The goal is a crystal with a longitudinal speed of sound of 3.22 km/s, within 0.10 km/s, from a pool of 8 crystals of four elements. Calculations with PET-OMat-S, run in UPET, check the candidates one by one.

For each candidate, the table below gives its mean atomic mass, which is known beforehand.

```
candidate	structure	mean atomic mass (u)
Al4Co4NiRu	P4/mmm	50.3
YSc2AlN4	C2/m	32.7
Zr2TiNbN4	P4/mmm	47.4
HfNbSiGe	P2_1/m	93.0
ZrNb2PdSi4	Pm	62.0
BaZrAl2O6	P4/mmm	37.9
ZrHfTi2N4	P2/m	52.7
Pb8TeSe3S4	Pm	134.4
```

Earlier results for crystals of four elements show that those with a higher mean atomic mass mostly have a lower longitudinal speed of sound. This guides the choice of the next candidate.

The first candidate is BaZrAl2O6, with a longitudinal speed of sound of 7.60 km/s.

Since the result is too high, the search turns to Pb8TeSe3S4, whose mean atomic mass is higher at 134.4 u. Its result is 3.18 km/s.

This is the crystal the search was looking for, found after two runs.